## Adjustment of biaxial strain in the (0001) plane to reach a specified mean nearest-neighbour distance for Ga4TeSe2S (P3m1)

The biaxial strain in the (0001) plane required for the mean nearest-neighbour distance of Ga4TeSe2S (P3m1) to reach 2.438 Å, within a tolerance of 0.002 Å, is located by a series of PET-MAD-S 1.6+D3(BJ) runs in UPET. The accessible settings were limited to -4.5, -3, -1.5 and 0 %, and no intermediate values were considered.

An initial run at 0 % yields 2.455 Å. Because stretching a crystal usually moves its atoms apart and the current value was too high, -3 % was chosen for the next run, giving 2.432 Å. As the target falls between the values obtained at -3 % and 0 %, the setting -1.5 % is examined, giving 2.443 Å. No setting meets the tolerance. The neighbouring settings -3 % and -1.5 % give results either side of the target of 2.438 Å, but neither lies close enough. The nearer is -1.5 %, with 2.443 Å, and a straight line between the two results reaches 2.438 Å at about -2.2 %.